The question is this. Which of 11 crystals of space group Cmmm has a mean nearest-neighbour distance of 2.5162 Å, within 0.0300 Å? The mean nearest-neighbour distance is calculated for one candidate at a time, with PBEsol in Quantum ESPRESSO. For every candidate, the mean atomic mass is already known. The table lists it.

```
candidate   mean atomic mass (u)
Ge3SnTe4                     106
MnFe2Co                       56
ZrSiGe2O8                     33
Zr3Cu2Rh                      84
NiSi                          43
ScHfCo4Si4                    57
Ti3Nb2WN6                     50
InTl2I3                      151
TaAl                         104
TlBiBr4                      122
NbWSe4                        99
```

The choice is guided by a trend. For crystals of space group Cmmm, those with a higher mean atomic mass mostly show a larger mean nearest-neighbour distance.

A first calculation, for TlBiBr4, gives a mean nearest-neighbour distance of 2.9031 Å.

This is too high. The next candidate should have a lower mean atomic mass. We take NbWSe4, with a mean atomic mass of 99 u. It gives 2.5006 Å.

The calculation for NbWSe4 gives 2.5006 Å, which meets the target of 2.5162 Å. This required two runs.